The question addressed here is which biaxial strain in its plane yields an ionisation energy of 5.033 eV for WMoTe4 (single layer), within 0.007 eV. It is answered by r2SCAN calculations in the unnamed plane-wave code. Only the settings -1.6, -0.8, 0, +0.8 and +1.6 % could be sampled in the runs.

The first calculation, at 0 %, gives 4.954 eV. As the value is too low and one run gives no indication of the direction to take, the calculation is repeated at +1.6 %, yielding 5.032 eV. The result therefore agrees with the target of 5.033 eV within the tolerance, so no further runs were made. In total, two runs were required.